Finding the pressure that gives ZrHfO4 (P-4m2) the wanted volume per atom

At which pressure does the volume per atom of ZrHfO4 (P-4m2) reach 11.060 Å³, within 0.020 Å³? We answered this with calculations using PBE in Quantum ESPRESSO. Calculations are available only at 0, 2, 4 and 6 GPa, so the answer is limited to these settings.

At 0 GPa, the starting point, the result is 11.439 Å³. So far the result is too high. Because pressure lowers the volume per atom, the search continued with 4 GPa and obtained 11.181 Å³. From a straight line through the two latest points, the target should lie at about 5.9 GPa. The closest setting, 6 GPa, gives 11.066 Å³. With 11.066 Å³ at 6 GPa, the target of 11.060 Å³ is met, and the search ends after three runs.